## Adjusting the shear strain between [1-100] and [0001] to obtain the required minimum direct gap in AlGa2N3 (P3m1)

The aim is to find the shear strain between [1-100] and [0001] at which the minimum direct gap of AlGa2N3 (P3m1) reaches 4.077 eV, to within 0.009 eV. This is answered with PBE0@PBE calculations in GPAW 26.7.0. The crystal structures were relaxed beforehand with PBE, a different method from the one used for the values here. The available runs are restricted to 0, +2.25, +4.5 and +6.75 %.

Run one is made at +4.5 % and gives 3.981 eV.

Too low so far. A second run, needed to establish the direction, is made at +6.75 % and returns 3.900 eV.

The last two points, joined by a straight line, meet the target at around +1.8 %. Taking the nearest available setting, +2.25 %, the result is 4.042 eV.

Still short of the target, though heading the right way, so the next run goes on to 0 %. The result is 4.073 eV.

The result is within tolerance, which concludes the search.

The table below gives each of the runs described above, in the order in which they were completed.

\begin{tabular}{lr}
\hline
strain (\%) & minimum direct gap (eV) \\
\hline
4.5 & 3.981 \\
6.75 & 3.900 \\
2.25 & 4.042 \\
0 & 4.073 \\
\hline
\end{tabular}